Calculations with PBE in GPAW, made one candidate at a time, are used to find which of 12 crystals of three elements reaches an effective electron mass of 0.377 mₑ, within 0.020 mₑ. Each structure had first been relaxed with PBEsol, a separate method from that used for the calculations themselves.

For each candidate, the minimum direct gap has already been calculated. Those values are as follows.

\begin{tabular}{lrr}
\hline
candidate & structure & minimum direct gap (eV) \\
\hline
CdGeP2 & I-42d & 0.892 \\
ZnSiN2 & P3m1 & 0.774 \\
ZnSiN2 & R3m & 0.736 \\
Si3CO8 & C2 & 5.965 \\
ZnGeN2 & Pna2\_1 & 1.915 \\
Zn3HgSe4 & Pm & 0.575 \\
Ge3CO8 & C2 & 3.454 \\
HfSnO4 & I4\_1/a & 3.201 \\
Zr3HfO8 & P-4m2 & 4.159 \\
Ca4As2O & I4/mmm & 1.408 \\
Zn2TeS & P-4m2 & 1.041 \\
ZrGeO4 & Pmn2\_1 & 1.827 \\
\hline
\end{tabular}

Looking at earlier results for crystals of three elements, a larger minimum direct gap generally comes with a larger effective electron mass. This trend, limited to crystals of three elements, shapes the search.

Beginning with ZnGeN2, we obtain an effective electron mass of 0.187 mₑ.

That is too low, so the next candidate should have a larger minimum direct gap: HfSnO4, with 3.201 eV. It gives 0.392 mₑ.

With that result, the search has found its crystal, after two runs.